This memo sets out a search for the share of Au replaced by Ag giving MgAu (CsCl type) a mean nearest-neighbour distance of 2.869 Å within 0.001 Å, using SevenNet-l3i5 calculations in SevenNet. Runs are limited to 0, 25, 50, 75 and 100 %, and no intermediate settings are available.

We began at 0 %, which gives 2.865 Å. The initial run was made at a limit of the range, and its value is below the target. With only one side left to explore, the next run is 50 %. The result is 2.878 Å. The last two runs, joined by a straight line, point to about 15 %. The run at 25 %, the nearest available, gives 2.869 Å. That lies within tolerance, and no further runs are needed.

The table below lists each run in turn, from first to last.

```json
[
  {"share replaced (%)": 0, "mean nearest-neighbour distance (Å)": 2.865},
  {"share replaced (%)": 50, "mean nearest-neighbour distance (Å)": 2.878},
  {"share replaced (%)": 25, "mean nearest-neighbour distance (Å)": 2.869}
]
```